# BN (wurtzite) and its mean nearest-neighbour distance: a scan of biaxial strain in the (10-10) plane

At which biaxial strain in the (10-10) plane does the mean nearest-neighbour distance of BN (wurtzite) come to 1.541 Å, within 0.002 Å? Calculations with PBEsol, run in VASP 6.6.1, are used to find out. Results can only be obtained for -3, -2, -1 and 0 %.

Starting at 0 %, the result is 1.560 Å.
At this stage the result is too high. It is known that stretching a crystal usually moves its atoms apart, so the search moved to -2 %, which gave 1.540 Å.
That is close enough to the target of 1.541 Å, and the search stops after two runs.